For Zr2Hf2Se5S3 (P3m1), the biaxial strain in the (0001) plane is sought at which the band gap equals 0.54 eV, with a tolerance of 0.03 eV. The values are obtained from calculations with r2SCAN in VASP. The crystal structures used in these calculations had previously been relaxed with PBE+D3(BJ). For this purpose, computations are limited to the values 0, +1, +2 and +3 %.

The starting point is 0 %, which gives 0.45 eV. The search began at the edge of the range of settings, where the computed value proved too low. All remaining candidates lie on a single side, and among them +2 % is examined next, with a result of 0.70 eV. The last two runs, joined by a straight line, indicate the target at roughly +0.7 %. The closest setting that can be used is +1 %, where the result is 0.60 eV. The search ends without a setting that meets the tolerance. The target of 0.54 eV falls between the values obtained for 0 % and +1 %, two neighbouring settings, and the nearer result is that of +1 %, namely 0.60 eV. Interpolating linearly between them gives an estimate of about +0.6 %.